# Searching crystals that contain silver for a target formation energy

Among 10 crystals that contain silver, one with a formation energy of −0.24 eV/atom (tolerance 0.05 eV/atom) is wanted. Candidates are calculated singly with LDA in VASP.

The candidates and their known mean atomic masses are listed here.

| candidate | mean atomic mass (u) |
|---|---|
| Zn2AlAgO4 (I-42m) | 41.20 |
| CoCuAg (I4mm) | 76.78 |
| La2AlGaAg4 (R-3m) | 100.75 |
| Ag2PdSn (Pmmn) | 110.22 |
| AgAuHgSiS4 (I-4) | 82.72 |
| Ag2BiPO6 (R3) | 55.17 |
| Ag3Sb (Cu3Au type) | 111.34 |
| Al2Cu3Ag3 (Pm) | 71.03 |
| NbAgN2 (R-3m) | 57.20 |
| Ni2Cu11Ag3 (P3m1) | 71.25 |

Earlier results for crystals that contain silver show that those with a higher mean atomic mass mostly have a higher formation energy. This guides the choice of the next candidate.

Starting with Ag3Sb, we obtain a formation energy of 0.03 eV/atom.

Too high. The next candidate, Ag2PdSn, has a lower mean atomic mass of 110.22 u and gives −0.22 eV/atom.

This is the crystal the search was looking for.